Screening films that contain boron for a prescribed density of states near the Fermi level

Which of 16 films that contain boron has a density of states near the Fermi level of 0.335 states/eV per atom, within 0.010 states/eV per atom? Candidates are calculated one at a time with r2SCAN in VASP 6.6.1.

Earlier calculations provide the mean nearest-neighbour distance for every candidate. The following table collects these values.

```
candidate     crystal structure                    film  mean nearest-neighbour distance (Å)
ZrBeB(11-20)              P-6m2                   5.1 Å                                 2.07
HfTaB2(110)              P4/mmm                   9.3 Å                                 2.30
Ni2B(101)                I4/mcm                   4.8 Å                                 2.03
TiVB4(10-11)                  –  8 Å, Ti at the surface                                 1.88
WB2(10-10)             P6_3/mmc                   7.6 Å                                 1.89
TaNiB2(001)                Pnma                  12.2 Å                                 1.99
W2B(101)                 I4/mcm                   3.6 Å                                 2.18
CoNiB2(001)              P2_1/m                  10.7 Å                                 1.92
YB2(11-20)               P6/mmm                   9.8 Å                                 2.06
NiB(001)                   Cmcm                   5.9 Å                                 1.92
AlMoB(001)                 Cmcm                   7.7 Å                                 2.15
ThB12(001)                Fm-3m                   7.6 Å                                 1.76
RuB2(100)                  Pmmn                   5.7 Å                                 1.85
MoB2(11-20)              P6/mmm                   7.5 Å                                 1.94
HfB2(11-20)              P6/mmm                   9.4 Å                                 2.01
MoB(001)                   Cmcm                  10.7 Å                                 2.05
```

Earlier results for films that contain boron show that those with a larger mean nearest-neighbour distance mostly have a higher density of states near the Fermi level. This guides the choice among the candidates.

The search starts with CoNiB2(001), which gives 0.477 states/eV per atom. The value lies above the target. The next choice is RuB2(100), with a smaller mean nearest-neighbour distance of 1.85 Å. It gives 0.333 states/eV per atom. This value is within the tolerance. The search ends with this crystal, after two runs.